This search covers 10 films that contain silicon. The target is an ionisation energy of 4.834 eV, within 0.100 eV. SCAN calculations in VASP 6.6.1 are run for one candidate at a time. Before these calculations, all structures had been relaxed with r2SCAN.

Earlier calculations provide one band gap per candidate. The table lists these values.

```
candidate	crystal structure	film	band gap (eV)
Ge2SiN4(010)	P2_1/m	4.5 Å	0.713
Si3Sn(100)	P2/m	11.4 Å, H-capped	0.740
Si2N2O(110)	Cmc2_1	18.9 Å	4.273
ZrSiSe(100)	P4/nmm	7.2 Å	0.211
ZrSiGe2O8(010)	Cmmm	9.6 Å	2.372
SiSn(100)	Imm2	8.4 Å, H-capped	1.318
SiGeO4(001)	P2_1/c	9.4 Å	3.281
Si3Ge(110)	Pmma	6.9 Å, H-capped	2.112
SiGe(10-10)	wurtzite	16.9 Å, H-capped	0.854
SiC(110)	zinc blende	4.6 Å, H-capped	3.079
```

Earlier results for films that contain silicon show that those with a larger band gap mostly have a higher ionisation energy. This trend guides the choice of candidates.

1. We start with SiC(110). The calculation gives 5.434 eV.
2. Too high, so we move to a smaller band gap. The candidate is ZrSiGe2O8(010), at 2.372 eV. The calculation yields 7.179 eV.
3. Against the trend, ZrSiGe2O8(010) gives a result further from the target. The search goes on, with band gap as a guide but not a rule. Since that is too high, Ge2SiN4(010) is run next for its smaller band gap (0.713 eV). It gives 6.216 eV.
4. The target is lower than this result. A candidate with a smaller band gap is therefore chosen. ZrSiSe(100), at 0.211 eV, gives 4.865 eV.

This matches the target of 4.834 eV within the tolerance. It is the crystal that was sought.